The question is which of 9 crystals that contain aluminium has a band gap of 1.393 eV, to within 0.100 eV. The band gap is calculated for one candidate at a time with Quantum ESPRESSO at the PBEsol+D3(BJ) level. All structures had been relaxed beforehand at the r2SCAN level. The mean atomic mass is already known for every candidate and is listed in the following table.

| candidate | structure | mean atomic mass (u) |
|---|---|---|
| AlP | zinc blende | 29.0 |
| AlN | wurtzite | 20.5 |
| AlGa2InAs4 | P-42m | 72.6 |
| AlSb | zinc blende | 74.4 |
| AlIn2Sb2As | P3m1 | 95.8 |
| GaAlAs2 | P-3m1 | 61.6 |
| Ga3AlAs4 | P-43m | 67.0 |
| AlN | R3m | 20.5 |
| Al2AsP | P-4m2 | 40.0 |

Which candidate to try is decided with reference to crystals that contain aluminium, for which earlier work shows that a higher mean atomic mass is mostly accompanied by a smaller band gap. The calculation for AlN (wurtzite), the first candidate, yields 4.142 eV. Being too high, the result points towards a higher mean atomic mass. The choice falls on Ga3AlAs4 (67.0 u), which gives 0.730 eV. On a linear estimate from the last two results, the target corresponds to a mean atomic mass of roughly 58.0 u. The closest remaining candidate is GaAlAs2, at 61.6 u, which yields 0.000 eV. With GaAlAs2, the value has moved in the wrong direction, so factors other than the mean atomic mass must play a part. The search goes on. The next candidate, Al2AsP, has a lower mean atomic mass, namely 40.0 u, since the last result was too low. Its value is 1.327 eV. The target of 1.393 eV is reached by Al2AsP, at 1.327 eV, after four runs in all.